A series of PBE calculations with Quantum ESPRESSO 7.5 was used to identify the pressure at which the density of BaZrAl2O6 (R32) comes to 5.809 g/cm³, within 0.010 g/cm³. Calculations are available only at the following settings: 0, 2, 4 and 6 GPa.

The search started at 0 GPa with a result of 5.603 g/cm³. Because pressure raises the density, a value that is too low indicates on which side the target lies. The next run was therefore made at 2 GPa and yielded 5.674 g/cm³.

From a linear estimate based on the last two runs, the target should be reached near 5.8 GPa. The run at 6 GPa, the nearest available setting, gives 5.806 g/cm³. This lies within the tolerance of the target value, and the search therefore stops here.